The biaxial strain in the (0001) plane at which Hf4AlN3 (P6_3/mmc) reaches a chosen mean nearest-neighbour distance

Using PET-OMAD-S as run in UPET 0.3.1, calculations are performed for Hf4AlN3 (P6_3/mmc) at several values of the biaxial strain in the (0001) plane until its mean nearest-neighbour distance lies within 0.0007 Å of 2.3147 Å. It should be kept in mind that the runs are restricted to the settings -1, -0.5, 0, +0.5 and +1 %.

The first calculation, at 0 %, gives 2.3187 Å. So far the value is too high. Since stretching a crystal usually moves its atoms apart, the next setting should lie on the side that corrects this, and -1 % was chosen. It gave 2.3115 Å. The last two runs define a straight line that crosses the target at about -0.56 %. Of the available settings, -0.5 % is closest, and it yields 2.3151 Å. This is close enough to the target to end the search, which took three runs in total.